The in-plane stress of Ti2N (rutile) depends on the biaxial strain in the (001) plane. Runs with PBE in VASP are used to find where it comes to 4.377 GPa, within 0.400 GPa. Runs can only be done at -1, -0.5, +0.5 and +1 %. Nothing in between is available.

At +0.5 %, the first calculation yields 2.160 GPa.

The value so far is too low. Since more stretching needs more tensile stress, the next run moves to +1 %, which gives 4.225 GPa.

The target of 4.377 GPa is met within the tolerance, and the search finishes after two runs.